## Finding the pressure that gives Te6H2C7 (P-1) a target lattice parameter c

You vary the pressure for Te6H2C7 (P-1) until its lattice parameter c comes to 13.6143 Å within 0.0300 Å. The calculations run in the unnamed plane-wave code with r2SCAN+D3(BJ). You can run the calculation only at 0, 1.5, 3 and 4.5 GPa.

The search begins at 0 GPa, which gives 14.0666 Å. So far the result is too high. We know that pressure usually shortens the lattice parameters. This tells us which side to search, and the next run uses 1.5 GPa, which gives 13.8013 Å. A straight line through the two latest points meets the target at roughly 2.6 GPa. At 3 GPa, the nearest setting, the result is 13.6317 Å. With this result the search is complete.

For reference, the table below repeats each run from this section in the order in which it was performed.

\begin{tabular}{lr}
\hline
pressure (GPa) & c (Å) \\
\hline
0 & 14.0666 \\
1.5 & 13.8013 \\
3 & 13.6317 \\
\hline
\end{tabular}